The question here is which of 9 films that contain scandium has a surface energy of 0.74 J/m², within 0.10 J/m². We calculate the surface energy for one candidate at a time, using PBEsol in GPAW 26.7.0.

The table below gives the mean nearest-neighbour distance for each candidate, taken from earlier calculations.

```
candidate       crystal structure    film  mean nearest-neighbour distance (Å)
YSc(11-20)                WC type   5.2 Å                               3.1762
ScB12(001)                  Fm-3m  11.1 Å                               1.7409
NaScCdHg(110)                P4mm   9.8 Å                               2.9412
Cs2NaScI6(110)              Fm-3m   8.4 Å                               3.0786
ScTaB2(100)                Pmn2_1   6.3 Å                               2.0493
ScP(110)                rock salt   7.4 Å                               2.5523
ScIn3(111)             Cu3Au type   7.7 Å                               3.0795
ScSe(001)               rock salt   5.4 Å                               2.6831
ScN(110)                rock salt   6.3 Å                               2.0668
```

In films that contain scandium, as earlier results show, the surface energy mostly decreases as the mean nearest-neighbour distance becomes larger. This served as our guide in the search. We start with ScB12(001), which gives 3.97 J/m². Since the value is too high, the next choice is Cs2NaScI6(110), with a larger mean nearest-neighbour distance of 3.0786 Å. Its result is 0.12 J/m². The next candidate is chosen with a straight line through the last two results, which meets the target at a mean nearest-neighbour distance of about 2.8632 Å. This is closest to NaScCdHg(110) (2.9412 Å), which gives 0.80 J/m². That matches the target of 0.74 J/m², and the search stops after three runs.